The task is to find the biaxial strain in the (100) plane at which TiSnPb2O6 (Pmm2) has a minimum direct gap of 2.484 eV, to within 0.010 eV. The calculations use r2SCAN in VASP 6.6.1. Before these calculations, the structures had been relaxed with PBE, which is not the method used for the values here. Only -1.5, -0.75, 0, +0.75 and +1.5 % can be chosen as settings for a run.

The first run, at 0 %, gives 2.364 eV. Too low. With only one point we do not yet know which way to move, so we run at -1.5 % and get 2.481 eV. Since this lies within the tolerance, we stop here.